At which pressure does Zn2InCuSe4 (I-42m) have a lattice parameter a of 5.7581 Å, within 0.0030 Å? To find out, we run PBE calculations in VASP at several settings. Calculations are available only at 0, 0.5, 1, 1.5 and 2 GPa, so the answer has to be chosen from among these settings.

The first run, at 0 GPa, gives 5.8076 Å. We know that pressure usually shortens the lattice parameters. With the value so far too high, this tells us to continue with 1 GPa, and that run yields 5.7736 Å. On a straight line through the last two points, the target lies at about 1.46 GPa. The closest setting we can use is 1.5 GPa, and there the result is 5.7576 Å. This is within the tolerance, so the search ends here after three runs.